### Control of density in BaSnO3 (Imma) by strain along [001] under uniaxial stress

This study identifies, by calculation, the strain along [001] under uniaxial stress required for the density of BaSnO3 (Imma) to equal 7.170 g/cm³ within 0.006 g/cm³. All runs use PBEsol as implemented in Quantum ESPRESSO 7.5. The settings considered here are limited to -1.6, -0.8, 0, +0.8 and +1.6 %.

An initial run at -1.6 % yields 7.226 g/cm³. The result to date is too high. It is established that stretching a crystal usually lowers its density, so the search continues with 0 %, for which a value of 7.172 g/cm³ is obtained. This value meets the target within the tolerance, and no further calculations are required.